The task is to find, among 9 crystals of space group Cm, a crystal whose mean nearest-neighbour distance is 2.59 Å to within 0.03 Å. I run PBEsol calculations in CP2K 2026.2 for one candidate after another.

As a guide, here is the known mean atomic mass of each candidate.

\begin{tabular}{lr}
\hline
candidate & mean atomic mass (u) \\
\hline
SiGe2C & 46.3 \\
ScAl2GaN4 & 28.1 \\
ScGa3O6 & 35.0 \\
AlGaAsN & 46.4 \\
AlIn4SbAs4 & 90.8 \\
Zn2PbTe2Se & 112.0 \\
Al2InSbAs2 & 73.4 \\
Ba3CdSiGe4 & 93.7 \\
LaLu3Y2O9 & 65.7 \\
\hline
\end{tabular}

Among crystals of space group Cm, a higher mean atomic mass mostly goes with a larger mean nearest-neighbour distance, as earlier results show. This tells me which candidate to try.

My first calculation is for Ba3CdSiGe4, and it gives 2.86 Å. Since the value is too high, I choose a crystal with a lower mean atomic mass, namely Al2InSbAs2 at 73.4 u. Its result is 2.54 Å. That is too low, so I turn to a crystal with a higher mean atomic mass: AlIn4SbAs4, whose mean atomic mass is 90.8 u. It gives 2.60 Å. This crystal meets the requirement, so no further candidates need to be checked.